I look for the pressure at which the refractive index at 589 nm of O (P4_2/mnm) comes to 1.48, within 0.01, using r2SCAN+D4 in VASP. All structures come from an earlier relaxation with HSE06+D3. Only the settings 0, 2, 4, 6 and 8 GPa can be calculated here.

I start at 0 GPa, which gives 1.35. The first run uses the setting at one end of the range and gives a value that is too low. Only settings on one side remain, so 2 GPa comes next. It gives 1.44. I move further in the same direction to 4 GPa, since the last step was not enough. This gives 1.48. This is within the tolerance, so I stopped after three runs.